Calculations with r2SCAN, run in GPAW, are used to find the biaxial strain in the (0001) plane that brings the effective hole mass of WMoS4 (P-6m2) to 0.608 mₑ, allowing 0.010 mₑ either way. Each structure had first been relaxed with PBE+D3(BJ), a separate method from that used for the calculations themselves. The choice is limited, as the calculations can be carried out only at -2.4, -1.2, 0, +1.2 and +2.4 %.

We begin at 0 %, which yields 0.647 mₑ.
That is too high, and a single run does not show which way to go, so a second is made at -1.2 %. It gives 0.699 mₑ.
A linear estimate from the last two runs points to roughly +0.9 %, so the next run is at +1.2 %, the nearest available, giving 0.604 mₑ.
That is within the tolerance, so the search stops here.